### Search over biaxial strain in the (001) plane for a chosen volume per atom of CsPH2O4 (P2_1)

For CsPH2O4 (P2_1) we search for the biaxial strain in the (001) plane that gives a volume per atom of 14.79 Å³ within 0.02 Å³. Each run is a PBE+D3(BJ) calculation in CP2K. Calculations can be done at -2.4, -1.6, -0.8 and 0 %, and at no other setting.

We start at 0 % and get 14.95 Å³. Our last value was too high, and since stretching a crystal usually gives it more volume, we know where to look next. The run at -1.6 % gives 14.63 Å³. Drawing a straight line through the last two points puts the target near -0.80 %. So we go to -0.8 %, which gives 14.78 Å³. That is close enough to 14.79 Å³ to count, so the search ends after three runs.